## Searching crystals of three elements for a target Young's modulus

We look for a crystal with a Young's modulus of 67 GPa, allowing 7 GPa, among 8 crystals of three elements. One candidate at a time is calculated with SevenNet-l3i5 in SevenNet.

Values of the volume per atom for all candidates, known from earlier calculations, are given here.

```
candidate         volume per atom (Å³)
B3AsO6 (C2)                     11.341
Pt2NCl (P4_2)                   21.612
TiSiO4 (R-3m)                   20.617
ZrTaSi4 (Amm2)                  15.816
Si3SnO8 (P2)                     8.928
Ta3Si2Ge4 (C222)                15.911
Co2AsP (Pmn2_1)                 12.400
TaCoIr (Imma)                   14.347
```

To choose among the candidates, we use what earlier results for crystals of three elements show: a larger volume per atom mostly comes with a lower Young's modulus.

1. We begin with Si3SnO8. Its Young's modulus comes out as 342 GPa.
2. Since the result lies above the target, we turn to a crystal with a larger volume per atom. This is TiSiO4, at 20.617 Å³, and it gives 71 GPa.

The search ends with this crystal, after two runs.